What thickness of a film with (110) faces gives GaP (zinc blende) the minimum direct gap we want?

At which thickness of a film with (110) faces does the minimum direct gap of GaP (zinc blende) reach 1.675 eV, give or take 0.008 eV? Calculations with PBEsol in GPAW 26.7.0 can answer that. Runs are possible at 3.9, 7.8, 11.7 and 15.6 Å, and at no other settings.

At 15.6 Å, the first calculation comes out at 1.652 eV. The opening run sat at one end of the range of settings, and its value was too low. With only one direction left to explore, we move to 7.8 Å, which produces 1.734 eV. The results at 7.8 Å and 15.6 Å fall on either side of the target, so we try 11.7 Å, between the two. It gives 1.673 eV. This meets the target of 1.675 eV within the tolerance, so no further runs are needed. In all, the search took three runs.